**Screening crystals of four elements by band gap**

This search uses HSE06@PBE in GPAW to calculate the band gap of 11 crystals of four elements, one at a time, until one comes to 1.31 eV within 0.10 eV. The structures used here had been relaxed beforehand with a different method, rev-vdW-DF2. The mean atomic mass of each candidate is already known and is listed below.

```
candidate,structure,mean atomic mass (u)
GeSnBi4S8,C2/m,91.7
SnPbTeSe,Pmn2_1,133.1
ZnSnSeS,R3m,73.8
Pb4Te2SeS,Pm,149.4
MgSi2GeO6,R3,24.9
WSiAs2O8,Pm,40.8
Ga2B2AsN3,P-6m2,34.8
Ge7SnTe3Se5,Pm,87.8
WMoTe3S,Pmc2_1,115.8
WMo3Te6Se2,Pm,116.3
WMo3Te6Se2,Pmm2,116.3
```

Previous results for crystals of four elements point to a simple pattern. Where the mean atomic mass is higher, the band gap is mostly smaller, and the search follows that.

The first candidate is Pb4Te2SeS, with a band gap of 0.66 eV. Since the value falls short, we turn to SnPbTeSe, with a lower mean atomic mass of 133.1 u. The result is 0.86 eV. Using a linear estimate, a mean atomic mass of about 96.4 u should hit the target. The best match left is GeSnBi4S8, with 91.7 u, and its result is 0.99 eV. The result is below the target. Moving to a lower mean atomic mass, we try Ge7SnTe3Se5 (87.8 u), which gives 0.80 eV. The result for Ge7SnTe3Se5 moved away from the target, against the rule of thumb, so mean atomic mass is not all that counts. The search goes on. Since the value falls short, we turn to ZnSnSeS, with a lower mean atomic mass of 73.8 u. The result is 1.37 eV. This is the crystal we were looking for, found after five runs.